### Setting the density of Al2O3 (C2/m) by share of Al replaced by Ga

Which share of Al replaced by Ga gives Al2O3 (C2/m) a density of 4.54 g/cm³? A deviation of up to 0.10 g/cm³ is accepted. The density is calculated with revPBE+D3 in SIESTA. The choice of setting is limited to 0, 25, 50, 75 and 100 %.

A first calculation at 50 % gives 4.78 g/cm³.

That is too high. One run does not show which way to go, so we try 25 %. This gives 4.20 g/cm³. 25 % and 50 % are neighbours, and the target of 4.54 g/cm³ falls between their results. Neither is close enough. The better of the two is 50 %, at 4.78 g/cm³. Between them, a straight line crosses 4.54 g/cm³ at about 40 %.